Volume per atom of ZrHf2TiN4 (P2/m) as a function of biaxial strain in the (100) plane

At which biaxial strain in the (100) plane does the volume per atom of ZrHf2TiN4 (P2/m) come to 11.27 Å³, within a tolerance of 0.03 Å³? This is established through calculations with MACE-MPA-0 using MACE. Calculations can be performed only at the following settings: -2, -1, 0, +1 and +2 %.

At 0 %, the first run produces a value of 11.38 Å³. It is known that stretching a crystal usually gives it more volume. As the value at this stage is too high, the search proceeds to -1 %, which gives 11.25 Å³. This value lies within the tolerance, and the search concludes.